The task here is to find the thickness of a film with (001) faces that brings the mean nearest-neighbour distance of AgReO4 (I4_1/a) to 1.8662 Å, with a tolerance of 0.0005 Å. The answer comes from calculations with PBE using the unnamed plane-wave code. Calculations are available only at the following settings: 5.8, 8.7, 11.6 and 14.5 Å.

We start at 11.6 Å and obtain 1.8752 Å.

The result is too high, but one run says nothing about the direction. A second run at 14.5 Å gives 1.8757 Å.

This takes us further from the target. A run on the other side, at 5.8 Å, gives 1.8665 Å.

So the answer is 5.8 Å, where the value is 1.8665 Å. The search needed three runs.